14 crystals of four elements. Looking for an electron–phonon coupling constant of 0.391 (within 0.020). One calculation per candidate, PBEsol in the unnamed code. Below is the Drude plasma energy for every candidate, taken from earlier calculations.

| candidate | structure | Drude plasma energy (eV) |
|---|---|---|
| InAgAuSb | P3m1 | 6.389 |
| LaRh2B2C | I4/mmm | 4.442 |
| Al3NiCuRu | P3m1 | 5.333 |
| Hf2TaC2N | P3m1 | 5.542 |
| Al3NiCuPt | P4mm | 6.255 |
| TaWMoN3 | R3 | 6.254 |
| TiTaVN3 | P-6 | 3.174 |
| SrMg2AlIn | I4mm | 4.804 |
| HfTiCO | P4/mmm | 6.457 |
| Ta2WCN2 | Pm | 3.308 |
| AlCuWMo | F-43m | 5.434 |
| TaNbCN | Pmm2 | 4.599 |
| HfTi2CN2 | P-3m1 | 6.081 |
| TaNb2CN2 | P3m1 | 3.853 |

Among crystals of four elements, earlier results link a higher Drude plasma energy to a larger electron–phonon coupling constant in most cases. The choice follows this.

Ta2WCN2 first. Result: 0.171.

This is below the target, so a crystal with a higher Drude plasma energy is next: LaRh2B2C, with 4.442 eV. It gives 0.386.

This is the crystal we were looking for. The search ends.